We determine, with PBEsol calculations in Quantum ESPRESSO, the pressure that brings the bulk modulus of SiC (zinc blende) to 260 GPa within 3 GPa. Calculations are available only at 0, 5, 10 and 15 GPa.

At 0 GPa, the first run yields 221 GPa.

With the extreme setting already giving too low a value, only settings in one direction are left to test. Next is 10 GPa, with a result of 259 GPa. The result lies within the tolerance, so the search stops here.